The aim is to find the biaxial strain in the (0001) plane at which Ga2AsP (R3m) has a volume per atom of 23.415 Å³, within 0.040 Å³. Method: GFN1-xTB in tblite 0.8.0. Runs are possible only at the following settings: 0, +0.75, +1.5 and +2.25 %.

At +1.5 % the result is 23.664 Å³. So far the result is too high. Because stretching a crystal usually gives it more volume, the search moves to +0.75 %, which gives 23.411 Å³.

That result is close enough to 23.415 Å³. The search stops after two runs. Interpolation puts the exact value of 23.415 Å³ at about +0.762 %.